Target: a volume per atom of 14.18 Å³ for RuMo (WC type), to within 0.02 Å³, by varying the pressure. Calculations were done with PBEsol in the unnamed code. We can carry out calculations at 0, 2.5, 5 and 7.5 GPa, and at no other settings.

Starting at 0 GPa, we obtain 14.30 Å³. Because pressure lowers the volume per atom, a result that is too high calls for a move towards 2.5 GPa. That run gives 14.19 Å³. That is within the tolerance of the target, so the search stops here.